### Finding the share of S replaced by Te at which Mg2ZnHgS4 (I-42m) reaches a target mean nearest-neighbour distance

For Mg2ZnHgS4 (I-42m), the share of S replaced by Te is varied until the mean nearest-neighbour distance comes to 2.497 Å, within 0.007 Å. The calculations use PBEsol in the unnamed plane-wave code. No settings other than 0, 25, 50, 75 and 100 % can be run.

Starting at 25 % gives 2.424 Å. The value is too low, and a single point gives no direction. A second run at 75 % gives 2.517 Å. With the target between the values at 25 % and 75 %, the next setting is 50 %, which lies between the two. The result is 2.484 Å. The search ends without a match. Interpolating linearly between 50 % and 75 % puts 2.497 Å near 60 %, but no available setting lies there. 50 % comes closest, at 2.484 Å.